Among 12 crystals of three elements, we looked for one with a density of 3.8 g/cm³, within 0.1 g/cm³. The density was calculated with LDA in CP2K, candidate by candidate.

We already had the mean atomic mass of all candidates. Here it is.

| candidate | structure | mean atomic mass (u) |
|---|---|---|
| ZrCdAg2 | Heusler | 104.8 |
| Mg2Zn3O5 | Cm | 32.5 |
| Al2InP3 | I-4m2 | 43.6 |
| CdHgS2 | P3m1 | 94.3 |
| Si2Ge3Sn3 | Fmm2 | 78.8 |
| Cu2IBr | P3m1 | 83.5 |
| Na3PS4 | I-43m | 28.5 |
| Ni2TeS | R3m | 69.3 |
| Cd4HgSe5 | P3m1 | 104.5 |
| AlB3Sb4 | P-6m2 | 68.3 |
| Al4GaN5 | R3m | 24.8 |
| AlInP2 | P-4m2 | 50.9 |

For crystals of three elements, earlier data linked mean atomic mass and density. A higher mean atomic mass mostly came with a higher density. That guided which candidate we tried. First came Na3PS4. Its density was 2.4 g/cm³. Below the target. A crystal with a higher mean atomic mass was needed. We took AlInP2 (50.9 u), which gave 3.8 g/cm³. This was the one. It met the target of 3.8 g/cm³, and the search ended after two runs.